### Biaxial strain in the (001) plane needed for a given density of Zn3Cd2TeSe4 (Imm2)

This search looks for the biaxial strain in the (001) plane at which Zn3Cd2TeSe4 (Imm2) has a density of 4.99 g/cm³, within 0.01 g/cm³. Each run uses revPBE in SIESTA. Runs are available only at -3, -1.5, 0, +1.5 and +3 %.

The first setting is +3 %. It gives 4.89 g/cm³. The last result was too low. The next setting was chosen on the side indicated by a known effect. That effect is that stretching a crystal usually lowers its density. With +1.5 %, the value is 4.93 g/cm³. The result is closer but not yet there. A run further on, at 0 %, gives 4.99 g/cm³. No further runs are needed. The tolerance is met.